**Pressure needed to reach a target mean nearest-neighbour distance in PbO2 (rutile)**

At which pressure does the mean nearest-neighbour distance of PbO2 (rutile) reach 2.146 Å, within 0.002 Å? This is answered here by calculations with r2SCAN in VASP 6.6.1. The data set covers the settings 0, 1.5, 3 and 6 GPa and no others.

The search starts at 0 GPa, and the value there is 2.170 Å. Because pressure usually brings the atoms closer together, a result that is too high tells us which side to search on. The next run uses 3 GPa and gives 2.146 Å. This is within the tolerance, so the search ends here.